The aim is the share of Pt replaced by Pd that brings the volume per atom of PtS (P4_2/mmc) to 18.610 Å³ within 0.006 Å³. The calculations use r2SCAN+rVV10 in VASP. Calculations are available only at 0, 25, 50, 75 and 100 %.

The calculation at 25 %, the starting point, gives 18.533 Å³.

A single run leaves the direction open, and the value is below the target. We therefore calculate at 0 % as well and obtain 18.503 Å³.

A straight line through the two most recent points meets the target near 89 %. The run at 100 %, the nearest possible setting, yields 18.614 Å³.

This value falls within the tolerance, and no further runs are needed.